**Screening crystals of three elements for a target value of the volume per atom**

Among 11 crystals of three elements, one is sought whose volume per atom equals 24.49 Å³ within 0.60 Å³. The candidates are calculated one after the other with r2SCAN+D3(BJ)-ATM+SOC in the unnamed code.

The table below lists the mean atomic mass of each candidate, which is already known.

| candidate | structure | mean atomic mass (u) |
|---|---|---|
| Al2GaSb3 | P3m1 | 81.5 |
| LuVO4 | I4_1/amd | 48.3 |
| NaTaO3 | cubic perovskite | 50.4 |
| V2GaC | P6_3/mmc | 45.9 |
| Be5CdTe6 | P31m | 76.9 |
| LaCuO2 | R-3m | 58.6 |
| Nb4CN2 | I-4m2 | 58.8 |
| Sb2Se2S | R-3m | 86.7 |
| InIrO4 | I4_1md | 61.8 |
| ZnBeSe2 | R3m | 58.1 |
| Hf2GeN4 | I-42d | 69.4 |

Since earlier results for crystals of three elements show that a higher mean atomic mass mostly accompanies a larger volume per atom, this relation serves as a guide in choosing among the candidates.

For ZnBeSe2, the first candidate, the calculation gives 19.71 Å³. The value is too low. Taking InIrO4 next, whose mean atomic mass is 61.8 u and thus higher, gives 11.70 Å³. Against the rule of thumb, the result for InIrO4 lies further from the target. Evidently the mean atomic mass does not account for everything, and the search goes on. To raise the result, the search moves to a higher mean atomic mass: Al2GaSb3, with 81.5 u, gives 28.90 Å³. The last two results suggest, by a linear estimate, a mean atomic mass of about 76.4 u. Be5CdTe6 is closest among those left, at 76.9 u. It yields 24.07 Å³. The result matches the target of 24.49 Å³ within the tolerance, so this crystal is the one looked for, found after four runs.